Which of these 11 crystals with the wurtzite structure has a shear modulus of 109 GPa, within 4 GPa? We find out by calculating one candidate after another with MACE-MPA-0 in MACE.

Here is the mean nearest-neighbour distance of each candidate, known from earlier calculations:

```
candidate,mean nearest-neighbour distance (Å)
CdSe,2.696
AcN,2.531
BeS,2.116
BeSe,2.265
MgTe,2.817
WN,2.095
GaAs,2.486
BeO,1.658
InSb,2.857
InP,2.586
GaP,2.386
```

Earlier results on crystals with the wurtzite structure link the two properties. Where the mean nearest-neighbour distance is larger, the shear modulus is mostly lower, and this guides which candidate to try.

First candidate: GaAs. Its shear modulus comes out at 32 GPa. Since that is too low, we pick a crystal with a smaller mean nearest-neighbour distance, namely BeO at 1.658 Å. It gives 123 GPa. The result is above the target, so we move to a larger mean nearest-neighbour distance. WN has 2.095 Å and gives 82 GPa. So this is where the search stops. Going by the results so far and the rule we used to pick candidates, the crystal we want should have a mean nearest-neighbour distance between 1.658 Å and 2.095 Å. None of the untried candidates falls in that range. The closest we got was BeO's, at 123 GPa.